The goal is a band gap of 1.01 eV, with a tolerance of 0.20 eV, among 15 crystals that contain magnesium. We work through them one by one with LAK calculations in VASP 6.6.1. Earlier calculations give us the formation energy for each candidate. They are collected here:

```
candidate	structure	formation energy (eV/atom)
MgSnB2O6	R-3	-2.60
Mg5Te3Se2	I-4m2	-1.13
Mg2TiSnO6	Pmm2	-2.53
La2MgSiO6	R-3	-3.48
MgCuN	half-Heusler	-0.04
KMgF3	cubic perovskite	-3.69
Mg2Cd2TeSe3	Cm	-1.03
MgCdSeS	Pmm2	-1.22
Mg4TeS3	Cm	-1.46
Lu3MgO	Pm-3m	-1.20
Mg3ZnSe4	P4/mmm	-1.11
MgS	rock salt	-1.65
CaMgTe4	P2_1/c	-0.87
MgZnGe2As4	I-4	-0.29
MgZnAsCl	P3m1	-0.74
```

We can lean on what is known for crystals that contain magnesium. There, those with a higher formation energy have mostly shown a smaller band gap, and this guides the choice. We start with Mg2TiSnO6, and its band gap comes out at 2.90 eV. Too high. We go to a higher formation energy and take MgS, whose formation energy is -1.65 eV/atom. That gives 3.70 eV. Against what the rule of thumb suggests, MgS takes us further from the target, which shows the formation energy isn't the whole story. We're over the target, so the next candidate should have a higher formation energy. MgZnGe2As4 has -0.29 eV/atom, and it comes out at 0.91 eV. That meets the target of 1.01 eV within the tolerance, so this crystal is the answer. The search took three runs.